**The maximum gap near the Fermi level of point defects in crystals that contain tin and a search for a target value**

There are 8 point defects in crystals that contain tin to choose from, and the one wanted has a maximum gap near the Fermi level of 2.493 eV, to within 0.090 eV. Its maximum gap near the Fermi level is found by calculations with r2SCAN in VASP, done for one candidate after another.

The following table shows the distance to the site's neighbours of the candidates, which is known from earlier calculations.

| candidate | crystal structure | defect | mean distance to neighbours (Å) |
|---|---|---|---|
| NaSnN | P6_3mc | In-doped, cell of 24 atoms | 2.19 |
| Si3Ge4Sn | Cm | Bi-doped, cell of 32 atoms | 2.71 |
| GeSn3O8 | Immm | N-doped, cell of 24 atoms | 2.07 |
| HfGeSn2O8 | Immm | In-doped, cell of 24 atoms | 2.14 |
| TiSn3Se4S4 | Cm | Br-doped, cell of 24 atoms | 2.88 |
| GeSnTeS | R3m | P-doped, cell of 28 atoms | 2.47 |
| Si3Sn | P-4m2 | Al-doped, cell of 32 atoms | 2.44 |
| Si3SnO8 | Cmmm | Ge-doped, cell of 24 atoms | 1.89 |

Earlier results for point defects in crystals that contain tin show that those with a larger distance to the site's neighbours mostly have a lower value of the maximum gap near the Fermi level. This was used to guide the choice of candidates.

The first candidate is In-doped NaSnN, and its maximum gap near the Fermi level comes out as 0.669 eV.

This is too low, so the next candidate has a smaller distance to the site's neighbours: Ge-doped Si3SnO8, with 1.89 Å. It gives 3.792 eV.

A linear estimate points to a distance to the site's neighbours of about 2.01 Å. Among the remaining crystals, N-doped GeSn3O8 is closest (2.07 Å). For it, 1.643 eV is found.

At this point the search has to end. The results so far, read together with the rule we followed, point to a distance to the site's neighbours somewhere between 1.89 Å and 2.07 Å, but there is no candidate left to try in that interval. Of the three runs, the one for N-doped GeSn3O8 came nearest, giving 1.643 eV.